Which of 11 films with (010) faces has an ionisation energy of 6.70 eV, within 0.07 eV? We calculate the ionisation energy for one candidate at a time, with PBE in VASP. From earlier calculations we already know the mean nearest-neighbour distance for each candidate:

```
candidate       crystal structure    film  mean nearest-neighbour distance (Å)
Pb3TeSe2(010)                C2/m  20.2 Å                                3.030
CaTi2O5(010)                 Pmmn  11.8 Å                                1.888
InSbTe3(010)                   Cc  16.3 Å                                2.835
BeCd2Se2S(010)               Imm2  12.3 Å                                2.352
HfSiO4(010)                  Cmmm   9.8 Å                                1.868
ZnCdHg2S4(010)                 Cm   4.1 Å                                2.388
MgZn2O3(010)                 Imm2   9.8 Å                                1.946
Si4GeC(010)                    Cm   7.2 Å                                2.033
La2S2O(010)                  Pnma   6.1 Å                                2.509
AlGaInP3(010)                  Cm   8.0 Å                                2.389
Si2GeSnC2(010)                 Cm   3.5 Å                                1.937
```

In earlier results for films with (010) faces, the ionisation energy mostly falls as the mean nearest-neighbour distance rises, so a larger mean nearest-neighbour distance points to a lower ionisation energy. This guides our choice. We start with Si4GeC(010). Its ionisation energy comes out as 4.91 eV. Too low. We pick a crystal with a smaller mean nearest-neighbour distance, HfSiO4(010) (1.868 Å), and get 6.79 eV. The last two results give a linear estimate of about 1.876 Å for the mean nearest-neighbour distance. Of the remaining crystals, CaTi2O5(010), at 1.888 Å, is nearest, and it gives 6.68 eV. That matches 6.70 eV closely enough, and we have found our crystal.